We ask at which pressure the mean nearest-neighbour distance of HfSnSe4 (P-3m1) reaches 2.683 Å, within 0.002 Å, and answer this with PBE+D3(BJ) calculations in GPAW 26.7.0. No settings other than 0, 1.5, 3 and 6 GPa were considered in the runs.

Starting at 0 GPa, the result is 2.695 Å.

The current value is too high, and the physics offers a clear guide here: pressure usually brings the atoms closer together. Following this, the search turns to 1.5 GPa, where the value is 2.683 Å. With the result now inside the tolerance, the search ends. It required two runs in all.